## Finding the thickness of a film with (001) faces that gives W (bcc) a chosen mean nearest-neighbour distance

The question is at which thickness of a film with (001) faces the mean nearest-neighbour distance of W (bcc) reaches 2.668 Å, within 0.002 Å. Calculations with PET-MAD-S 1.6 in UPET 0.3.1 are used to answer it. Runs can be carried out at 4.7, 7.9, 11 and 14.1 Å, and at no other setting.

The initial run is made at 11 Å and gives 2.679 Å. The value so far exceeds the target. To find the direction, a second run is made at 7.9 Å, which gives 2.668 Å. With this value the target is reached within the tolerance. The search is complete.